**Setting the minimum direct gap of MoSeS (single layer) by way of the strain along a shortest lattice vector under uniaxial stress**

The aim is to find the strain along a shortest lattice vector under uniaxial stress at which MoSeS (single layer) has a minimum direct gap of 1.42 eV, to within 0.01 eV. The runs use PBE in VASP 6.6.1. Only a fixed set of settings can be run here: 0, +1.2, +2.4 and +3.6 %.

Run one is at +1.2 % and yields 1.53 eV. The value is above the target. To see which way the setting acts, we try +3.6 % and get 1.42 eV. Close enough to the target of 1.42 eV. The search ends after two runs.